The task is to find the strain along [010] under uniaxial stress at which Ba3Ti2SnO9 (Cmm2) has a mean nearest-neighbour distance of 2.1264 Å. A result within 0.0006 Å counts. We use r2SCAN in VASP 6.6.1. We can only run the calculation at a fixed set of settings. These are -1.2, 0, +1.2 and +2.4 %.

We begin with a run at +1.2 %. It returns 2.1252 Å. We are too low at the moment. Recall that stretching a crystal usually moves its atoms apart. This points us to +2.4 %, which gives 2.1283 Å. Neither +1.2 % nor +2.4 % works. They are neighbouring settings, and the target of 2.1264 Å lies between their results, but outside the tolerance of each. The best we can offer is +1.2 %, with 2.1252 Å. A straight line between the two points crosses the target at about +1.7 %.